The task is to find which of 12 crystals that contain bismuth comes to an effective hole mass of 1.76 mₑ, allowing 0.05 mₑ. The candidates are calculated with PBE in CP2K, one at a time. Before these calculations, the crystal structures were relaxed with PBEsol, which is another method. Earlier calculations give the band gap for every candidate, as shown in the following table.

```
candidate,band gap (eV)
GaBiO3 (C2/m),1.9
TaSi2BiO8 (I-4m2),1.7
Y3BiSeSO4 (Amm2),2.1
Sn2Pb4Bi2O13 (Imm2),0.9
KHf2BiO6 (Amm2),3.6
Cs3Bi7Se12 (Cm),0.6
Ca2TaBiO6 (Pmm2),1.5
KZr2BiO6 (Amm2),3.5
Li4TaNb2BiO12 (R3),2.0
Y3BiSe2O4 (Amm2),1.8
Al2FeBiO6 (R3),0.9
KTi2BiO6 (Amm2),2.4
```

For crystals that contain bismuth, previous calculations suggest that a larger band gap usually goes together with a larger effective hole mass. The search made use of this trend. The first candidate is KTi2BiO6, and its effective hole mass comes out as 1.55 mₑ. The value is too low. The next choice is therefore KZr2BiO6, which has a larger band gap of 3.5 eV, and its result is 1.78 mₑ. With this value inside the tolerance, this crystal is the one that was looked for.